A target density among crystals of space group P4mm

Target: a density of 16.08 g/cm³, with a tolerance of 0.40 g/cm³, from a pool of 14 crystals of space group P4mm. We calculate candidates one by one with r2SCAN in the unnamed plane-wave code.

The mean atomic mass of each candidate is already known and listed here.

| candidate | mean atomic mass (u) |
|---|---|
| Al3Ni2Au3 | 98.7 |
| Ti3VCN3 | 31.1 |
| Ti2V2SiGe | 49.7 |
| In3Cu3Sn2 | 96.6 |
| Ta2CrWN2 | 104.3 |
| NbPtIrRu | 145.3 |
| Al3Ni2Cu3 | 48.6 |
| TiAlWMo | 88.7 |
| AlCu2Ag | 65.5 |
| AlCoCuRu | 62.6 |
| Sr2Au2SeSF2 | 89.8 |
| Zr2Si2SeS | 58.3 |
| Cs2Ca2SbAs | 90.4 |
| Sr2ZrTiO6 | 41.0 |

Earlier results for crystals of space group P4mm show that those with a higher mean atomic mass mostly have a higher density. We use this to choose the next candidate.

The first candidate is Al3Ni2Cu3, and its density comes out as 6.59 g/cm³. Too low, which points to a higher mean atomic mass. NbPtIrRu, at 145.3 u, gives 15.89 g/cm³. The search stops with this crystal, since it is the one we were looking for.